Suppose we need a shear modulus of 6.3 GPa, within 0.7 GPa, and have 11 crystals that contain bromine to choose from. Using PET-MAD-S 1.6 in UPET, we calculate the shear modulus of one candidate after another. We start from the volume per atom values of the candidates, which come from earlier calculations:

```
candidate     structure  volume per atom (Å³)
ThBrN            P4/nmm                 21.82
Cs4Au4I7Br5        Cmm2                 38.81
Cs2Pb2Br3Cl3       Amm2                 37.77
Li4Br3Cl          Pm-3m                 19.54
Sc2PBr           P4/mmm                 18.66
Tl4Br3Cl           Cmmm                 31.23
CuAg3Br4          P-43m                 28.23
Ca4BrClF6            Pm                 17.38
K2PbBr6          P4/mnc                 34.07
CsScBr2Cl        P4/mmm                 30.38
KTiPBr2           P-6m2                 28.32
```

Among crystals that contain bromine, a larger volume per atom mostly goes with a lower shear modulus, according to earlier results. This helps us choose.

1. Candidate one is Tl4Br3Cl, and its shear modulus is 7.9 GPa.
2. The result is above the target, so we move to a larger volume per atom. The crystal K2PbBr6, at 34.07 Å³, gives 6.3 GPa.

This is the crystal we were looking for.